We look among 14 films with (100) faces for one with an ionisation energy of 4.8 eV, to within 0.1 eV. Each candidate is calculated separately with r2SCAN in GPAW 26.7.0. Earlier calculations give the following values of band gap for the candidates:

```
candidate,crystal structure,film,band gap (eV)
K5Br2Cl3(100),C2/m,13.3 Å,4.5
CdPb2S3(100),Immm,8.0 Å,1.6
ZrO2(100),P4_2/nmc,5.4 Å,3.0
Al2BAsP2(100),Imm2,5.5 Å,0.5
ZrHfO4(100),Cmmm,13.7 Å,4.2
NaAlSi(100),P4/nmm,12.3 Å,0.2
NaBF4(100),Cmcm,10.2 Å,8.9
Si3Sn(100),Pmn2_1,"8.1 Å, H-capped",1.4
GeSn(100),Pmna,"8.6 Å, H-capped",0.9
RbAuI3(100),C2/m,17.6 Å,0.8
BiPO4(100),Cmcm,10.5 Å,3.7
AlGa2Sb3(100),Imm2,4.3 Å,1.4
Al2GaSb2As(100),Imm2,6.4 Å,0.4
GaTlSe2(100),I4/mcm,11.9 Å,1.0
```

For films with (100) faces, previous results indicate that the ionisation energy mostly rises with the band gap: a larger band gap tends to mean a higher ionisation energy. The choice of candidate follows this trend.

First up is BiPO4(100), with a calculated ionisation energy of 7.6 eV.

Since the value is too high, the next choice is NaAlSi(100), whose band gap of 0.2 eV is smaller. It yields 3.4 eV.

That is below the target, so the next candidate should have a larger band gap: CdPb2S3(100), whose band gap is 1.6 eV. It gives 4.8 eV.

That result is within the tolerance, so this crystal is the one sought.